Which of 15 crystals of three elements has a minimum direct gap of 2.5 eV, within 0.2 eV? The minimum direct gap is calculated with r2SCAN in VASP, one candidate at a time.

Earlier calculations give the formation energy for every candidate, as shown in the following table.

```
candidate	formation energy (eV/atom)
BaPtS3 (P6_3/mmc)	-1.188
LaVO4 (I4_1/amd)	-3.333
TaCu3Se4 (I-42m)	-0.449
TiSiO4 (Cmc2_1)	-3.126
Al2InAs3 (P3m1)	-0.527
MgGeN2 (Pna2_1)	-0.782
ZrSiO4 (P2_1/c)	-3.182
Ga2InAs3 (P3m1)	-0.407
CaCo2O4 (Pnma)	-1.935
Pb3Te2S (I4/mmm)	-0.515
Ga4P3F3 (Cm)	-1.366
Ba3SnO4 (Amm2)	-2.496
Mg4PdO6 (R-3c)	-2.109
K2SiF6 (Fm-3m)	-3.415
Nb2Pb4O9 (P-3m1)	-2.032
```

Since earlier results for crystals of three elements mostly pair a higher formation energy with a smaller minimum direct gap, the candidates are chosen accordingly.

1. We start with Al2InAs3, which gives 1.4 eV.
2. This lies below the target. With its lower formation energy of −1.366 eV/atom, Ga4P3F3 is calculated next and gives 2.5 eV.

The crystal matches the target value 2.5 eV within the tolerance, which ends the search.